Calculations with PBEsol in Quantum ESPRESSO are used to locate the pressure at which Nb2SnO6 (P-3m1) has a band gap of 1.06 eV, within 0.02 eV. Calculations are available only at 0, 2, 4 and 6 GPa.

The first run, at 4 GPa, gives 0.84 eV. The result lies below the target. To find out which way to move, a second run is made at 2 GPa, giving 0.94 eV. A straight line through the last two runs reaches the target at about −0.4 GPa. The nearest available setting is 0 GPa, which gives 1.05 eV. The value falls within the tolerance, which ends the search after three runs.